## Crystals with the fluorite structure: selection by lattice parameter a

Which of 13 crystals with the fluorite structure has a lattice parameter a of 5.7396 Å, within 0.0800 Å? The lattice parameter a is calculated for one candidate at a time with vdW-DF-cx in SIESTA. The candidates and their known mean atomic masses are listed here.

| candidate | mean atomic mass (u) |
|---|---|
| NiCl2 | 43.20 |
| NiSi2 | 38.29 |
| ZrO2 | 41.07 |
| CoSi2 | 38.37 |
| ZrS2 | 51.78 |
| VH2 | 17.65 |
| PtO2 | 75.69 |
| SrF2 | 41.87 |
| RuSi2 | 52.41 |
| GeSn2 | 103.35 |
| TiO2 | 26.62 |
| SnCl2 | 63.20 |
| ZrSe2 | 83.06 |

For crystals with the fluorite structure, earlier calculations indicate that the lattice parameter a is mostly larger where the mean atomic mass is higher. The selection of candidates follows this trend. For NiCl2, the first candidate, the lattice parameter a comes out at 6.0178 Å. The value lies above the target, so NiSi2, whose mean atomic mass of 38.29 u is lower, is calculated next, giving 5.4397 Å. With the result below the target, SrF2 follows, having a mean atomic mass of 41.87 u, which is higher. Its result is 5.7748 Å. With the target of 5.7396 Å met within the tolerance, the search ends here, after three runs, with this crystal.